Finding the pressure that gives TiNbV2O8 (Pmmm) the wanted mean nearest-neighbour distance

Target: a mean nearest-neighbour distance of 1.9425 Å for TiNbV2O8 (Pmmm), within 0.0030 Å, to be reached by adjusting the pressure. Runs use PBEsol in Quantum ESPRESSO 7.5. We can run at 0, 5, 10 and 20 GPa, nothing in between.

First run at 0 GPa gives 1.9529 Å. Current result too high, and pressure usually brings the atoms closer together, so the search moves to 10 GPa. Result: 1.9282 Å.

Drawing a straight line through the last two results puts the target near 4.2 GPa. Next run at 5 GPa, the nearest available, gives 1.9407 Å. This is within the tolerance, so the search ends.